Search among crystals of three elements for a given band gap

Target for this search: a band gap of 1.770 eV, within 0.100 eV, among 9 crystals of three elements. The candidates are calculated one by one with RPBE+D3 in GPAW. The geometries were not relaxed in these calculations but taken from an earlier relaxation with PBE.

The mean atomic mass is already known for every candidate and is listed below.

| candidate | structure | mean atomic mass (u) |
|---|---|---|
| GaAl3N4 | Cm | 25.8 |
| MgZnSe2 | P3m1 | 61.9 |
| Na2MgSn | P6_3/mmc | 47.2 |
| AlIn5Sb6 | P3m1 | 111.0 |
| In2AsP | Cm | 83.9 |
| Sn2CO6 | C222 | 38.4 |
| Al3InO6 | R3 | 29.2 |
| KSrCl3 | P4/mbm | 46.6 |
| AlGa2Bi3 | P6_3mc | 132.2 |

Previous results for crystals of three elements point to an opposing tendency, namely that a higher mean atomic mass mostly accompanies a smaller band gap. This informs the choice.

The search began with Na2MgSn. Its band gap came out as 0.000 eV. As the value is too low, the search moved to a lower mean atomic mass, choosing Al3InO6 (29.2 u). The calculation gave 3.632 eV. A linear estimate from the last two results placed the target at a mean atomic mass of about 38.4 u. The nearest candidate left was Sn2CO6 (38.4 u), which gave 1.690 eV. This identifies the crystal in question, and no further candidates were examined.